Using SIESTA with revPBE, we search for the thickness of a film with (001) faces that gives MgSiO3 (C2/m) an electron affinity of 3.045 eV, accepting any result within 0.020 eV of this value. The structures used here were not relaxed in the present calculations but had previously been relaxed with PBEsol. The setup permits computations at 5.5, 11, 16.5 and 22.1 Å, and no further settings are included in the series.

The first run, at 5.5 Å, gives 3.269 eV. With the first run placed at the outermost setting and its result above the target, every remaining candidate lies on one side. The next step is 16.5 Å, and it gives 2.910 eV.

With the target between the outcomes at 5.5 Å and 16.5 Å, the search moves to 11 Å, a setting between the two, where the result is 3.049 eV. With this value inside the tolerance, the search is complete after three runs.